### Which of the crystals that contain zinc has the wanted formation energy?

Task: among 14 crystals that contain zinc, find one with a formation energy of −1.891 eV/atom, within 0.080 eV/atom. Each candidate is calculated separately with SevenNet-l3i5 in SevenNet.

For every candidate, the mean atomic mass is already available:

| candidate | mean atomic mass (u) |
|---|---|
| ZnCdSn2O6 (Cm) | 51.1 |
| ZnCd2Se2S (I-4m2) | 80.0 |
| Zn3Sb2 (Pn-3m) | 87.9 |
| La2ZnSnO6 (P4/mmm) | 55.8 |
| ZnCu2SiS4 (Pmn2_1) | 43.6 |
| TiZnO3 (R-3) | 32.2 |
| ZnHg3S4 (Amm2) | 99.4 |
| ZnGe2O5 (Cmcm) | 36.3 |
| Mg2Zn3O5 (R3m) | 32.5 |
| ZnPb5Se2S4 (C2/m) | 115.6 |
| Zn2Co2Ru2SiGe (P-4m2) | 68.9 |
| MgZnCd2S2O2 (Amm2) | 51.3 |
| Zn2TeS (R3m) | 72.6 |
| Zn6Al3GaO12 (Pm) | 33.4 |

For crystals that contain zinc, the mean atomic mass and the formation energy mostly rise together in earlier results, with a higher mean atomic mass going with a higher formation energy. The choice below follows this.

The first candidate is ZnCu2SiS4, with a formation energy of −0.559 eV/atom. Since the result is too high, we pick a crystal with a lower mean atomic mass, namely TiZnO3 (32.2 u), and get −2.381 eV/atom. Next, a linear estimate from the last two results gives a mean atomic mass of about 35.3 u, so ZnGe2O5 (36.3 u) is calculated. It gives −1.504 eV/atom. With the value above the target, Mg2Zn3O5 is chosen for its lower mean atomic mass of 32.5 u. It yields −1.902 eV/atom. That is within the tolerance, so this crystal is the answer, found after four runs.